The following question is considered: at which pressure is a band gap of 1.07 eV obtained for Tl3PBr6 (Fm-3m), within 0.03 eV? It is answered by calculations with GLLB-SC in GPAW. All calculations were performed on structures that had been relaxed with PBE beforehand. The settings open to calculation are restricted to 0, 0.5, 1 and 1.5 GPa.

At 1 GPa, the first run yields 0.88 eV. The result lies below the target, and one run does not indicate the direction of change. A second run is therefore made at 1.5 GPa, giving 0.71 eV. A straight line drawn through the last two points meets the target at about 0.44 GPa. The next run is carried out at the nearest available setting, 0.5 GPa, with the result 1.08 eV. With this result the target of 1.07 eV is reached within the tolerance, and the search is ended.